Which of 15 crystals that contain lithium has a minimum direct gap of 2.801 eV, within a tolerance of 0.400 eV? To answer this, the minimum direct gap of individual candidates is calculated in turn with G0W0@PBEsol in VASP 6.6.1. Prior to these calculations, the crystal structures were relaxed with PBEsol.

The mean atomic mass of each candidate is already known and is listed in the following table.

| candidate | structure | mean atomic mass (u) |
|---|---|---|
| Li2CN2 | I4/mmm | 10.78 |
| Li2CdGeO4 | C2/m | 32.86 |
| K3Li3AsP | R3m | 30.50 |
| LiZnAs | half-Heusler | 49.08 |
| Li2ZrF6 | P-31m | 24.34 |
| LiMgP | half-Heusler | 20.74 |
| LiScO2 | I4_1/amd | 20.97 |
| LiF | wurtzite | 12.97 |
| LiAlO2 | R-3m | 16.48 |
| LiNbO2 | P6_3/mmc | 32.96 |
| Li2ZrN2 | P-3m1 | 26.62 |
| LiH | P6_3/mmc | 3.97 |
| LiGaO2 | P4/mmm | 27.17 |
| Li2BrCl | P3m1 | 32.31 |
| LiScS2 | R-3m | 29.00 |

For crystals that contain lithium, previous results suggest that the mean atomic mass and the minimum direct gap tend to move in opposite directions: those with a higher mean atomic mass mostly have a smaller minimum direct gap. This serves as a guide in the present search.

For Li2BrCl, the first crystal considered, the minimum direct gap comes out as 7.719 eV. The result is above the target, which points to a crystal with a higher mean atomic mass. For LiZnAs, with a mean atomic mass of 49.08 u, the value obtained is 1.411 eV. The result is below the target, which points to a crystal with a lower mean atomic mass. For LiNbO2, with a mean atomic mass of 32.96 u, the value obtained is 2.431 eV. As this value is within the tolerance of the target, the search is concluded, and this crystal is the one sought.